I searched for the pressure that gave Sr2TiPbO6 (Amm2) a change in volume per atom of −3.5 % within 0.3 %, calculating each setting with MACE-MPA-0 in MACE. Runs were possible at 3, 6, 9 and 12 GPa and at no other settings.

The starting point was 6 GPa, and the run there gave −6.0 %.

The value was below the target, but a single run gave no direction, so I tried 9 GPa as well. That gave −8.1 %.

From a linear estimate based on the last two runs, the target lay at about 2.4 GPa. I used 3 GPa, the nearest setting available, and got −3.4 %.

The result was within the tolerance, which ended the search after three runs.